The question: at which biaxial strain in its plane does the ionisation energy of GeSn2Se6 (single layer) reach 6.175 eV, within 0.010 eV? Calculations with r2SCAN in GPAW 26.7.0 answer it. Runs are available only at -1, -0.5, 0, +0.5 and +1 %.

The search starts at +1 %, which gives 6.267 eV.
The search starts at the edge of the range of settings. That first value is already too high. So every remaining candidate lies on one side. Next comes +0.5 %. The result is 6.220 eV.
A straight line through the last two runs reaches the target at about +0.02 %. The nearest available setting is 0 %. It gives 6.170 eV.
This falls within the tolerance. No further runs are needed.